### Finding the pressure that brings ZrW2Mo (P2/m) to a chosen Fermi velocity

This search asks which pressure gives ZrW2Mo (P2/m) a Fermi velocity of 5.21 ×10⁵ m/s, to within 0.03 ×10⁵ m/s. Each step is an LDA calculation in Elk 10.4.9. We take the structures as relaxed with PBE and do not relax them again. Only the settings 0, 5, 10 and 20 GPa are available for calculation.

We start at 0 GPa and obtain 5.05 ×10⁵ m/s. No setting lies past the first one, and that first run gives a value that is too low. The search therefore turns to the remaining side and tries 5 GPa, which produces 5.23 ×10⁵ m/s. This one is within the tolerance, and the search finishes.